Runs with PW91 in FLEUR MaX-R8.1 determine at which biaxial strain in the (0001) plane the net spin moment per atom of NbMnAs2 (P-3m1) equals 0.518 μB, within 0.004 μB. All calculations use structures relaxed beforehand with PBEsol. We can run calculations only at -2, -1, 0, +1 and +2 %.

The first run, at −2 %, gives 0.505 μB. The first run uses a setting at the end of the available range and gives a value that is too low. Only settings on one side remain, so the next run uses 0 %, which gives 0.537 μB.

A linear estimate from the last two runs puts the target near −1.2 %. We run at −1 %, the closest available setting, and obtain 0.520 μB. This lies within the tolerance of the target, so the search ends here.